### Target Debye temperature within crystals of space group P3m1 that contain phosphorus

Calculations with PET-MAD-S 1.6 in UPET 0.3.1, one candidate at a time, look for a Debye temperature of 305 K within 20 K among 10 crystals of space group P3m1 that contain phosphorus. Already known mean atomic mass per candidate:

| candidate | mean atomic mass (u) |
|---|---|
| Ga3In3AsP5 | 65 |
| Al3PN2 | 23 |
| In4SbAs2P | 95 |
| Al2InP3 | 44 |
| Al2BSbP2 | 41 |
| B3AsPN | 25 |
| AlGa3Sb2P2 | 68 |
| AlGa2Sb2P | 73 |
| Al5GaP2N4 | 27 |
| Ga2AsP | 61 |

The search is guided by earlier results for crystals of space group P3m1 that contain phosphorus: where the mean atomic mass is higher, the Debye temperature is mostly lower.

The first candidate, Ga3In3AsP5, gives 329 K. Above the target, so a higher mean atomic mass is tried next. AlGa3Sb2P2, at 68 u, gives 322 K. Close enough to 305 K, so this is the crystal sought.